For BaZr2PbO6 (P4/mmm), the strain along [001] under uniaxial stress is sought at which the minimum direct gap equals 3.31 eV within a tolerance of 0.01 eV. The calculations use PBEsol in SIESTA. At settings other than -1.6, -0.8, 0, +0.8 and +1.6 %, no runs could be done.

The search begins at 0 %, where the result is 3.41 eV.

As the value is too high and its dependence on the setting is not yet known, a second calculation is performed at −1.6 %. It yields 3.51 eV.

Drawing a straight line through the two most recent results gives an estimate of about +1.60 %. At the nearest available setting, +1.6 %, the value is 3.31 eV.

With this value the tolerance is met, and the search is complete.